Finding the biaxial strain in the (001) plane that gives K2Te (antifluorite) a chosen minimum direct gap

The target is a minimum direct gap of 2.33 eV for K2Te (antifluorite), with a tolerance of 0.01 eV. We vary the biaxial strain in the (001) plane and calculate each setting with LDA in SIESTA 5.4.2. For this question the available settings are -2, -1, 0, +1 and +2 %. Intermediate values cannot be run.

Our starting point is +1 %, which gives 2.26 eV. Too low so far. We need a second point to see the trend, and a run at +2 % gives 2.21 eV. The last two points, joined by a straight line, suggest about -0.4 %. We take the nearest available setting, 0 %, which gives 2.31 eV. The result moved toward the target without reaching it. Going further, to -1 %, gives 2.33 eV. With this result inside the tolerance, the search is complete. It took four runs in total.